## Searching crystals that contain tellurium for a wanted maximum zone-centre phonon frequency without LO shift

The task is to find a crystal among 11 crystals that contain tellurium whose maximum zone-centre phonon frequency without LO shift is 166.8 cm⁻¹. A deviation of 20.0 cm⁻¹ is allowed. We calculate one candidate after another with MACE-MPA-0+D3(BJ) in MACE. The volume per atom of each candidate was calculated earlier. The next table gives these values.

| candidate | structure | volume per atom (Å³) |
|---|---|---|
| SrCa2Te3 | P-3m1 | 32.8 |
| Bi4Te4SeS | C2/m | 31.5 |
| Hg5Te3Se2 | Cm | 33.1 |
| Li2HfTeO6 | R3 | 10.8 |
| Ga4TeSeS2 | P3m1 | 23.8 |
| GePTe3 | R-3 | 28.0 |
| BiPTe2 | P3m1 | 28.2 |
| Ga3TeSe2 | Cm | 26.0 |
| Zn2TeSe | P-4m2 | 25.6 |
| Li3NbTe3Se | R3m | 31.6 |
| GeTeO4 | Cmmm | 12.0 |

Earlier results for crystals that contain tellurium show a trend. Those with a larger volume per atom mostly have a lower maximum zone-centre phonon frequency without LO shift. We use this to choose the next candidate. First comes SrCa2Te3. The calculated maximum zone-centre phonon frequency without LO shift is 211.5 cm⁻¹. The last result is too high. We therefore try Hg5Te3Se2, whose volume per atom of 33.1 Å³ is larger. This gives 154.1 cm⁻¹. The result is close enough to the target. This crystal is the answer.